To find an in-plane Young's modulus of 30.80 N/m within 1.00 N/m among 14 single layers that contain iodine, the candidates are calculated one by one with PBEsol in VASP. The mean nearest-neighbour distance of the candidates, as obtained in earlier calculations, is summarised in the following table.

| candidate | mean nearest-neighbour distance (Å) |
|---|---|
| BiIO | 2.6750 |
| MnI2 | 2.8603 |
| SnI2 | 3.1638 |
| LiIO4 | 1.8245 |
| PbIF | 2.8027 |
| BiTeI | 3.0972 |
| ZnI2 | 2.8163 |
| SnIBr | 3.0403 |
| FeI2 | 2.7666 |
| BaIBr | 3.2706 |
| SrIBr | 3.1172 |
| GeIBr | 2.8605 |
| PbIBr | 3.0900 |
| YTeI | 3.0190 |

Among single layers that contain iodine, a larger mean nearest-neighbour distance mostly goes with a smaller value of in-plane Young's modulus, according to earlier results. The search makes use of this.

Starting with YTeI, the in-plane Young's modulus is found to be 28.95 N/m. The result lies below the target. The search therefore moves to GeIBr, whose mean nearest-neighbour distance is smaller at 2.8605 Å, and obtains 24.96 N/m. The result for GeIBr moved away from the target, against the rule of thumb, so the mean nearest-neighbour distance does not account for everything. The search continues. Because the result is too low, FeI2 is calculated next. Its mean nearest-neighbour distance of 2.7666 Å is smaller, and it yields 36.55 N/m. From a linear estimate, the target corresponds to a mean nearest-neighbour distance of about 2.8132 Å. The search continues with ZnI2, whose mean nearest-neighbour distance of 2.8163 Å is nearest, and obtains 31.39 N/m. This is the crystal that was looked for, and the search ends.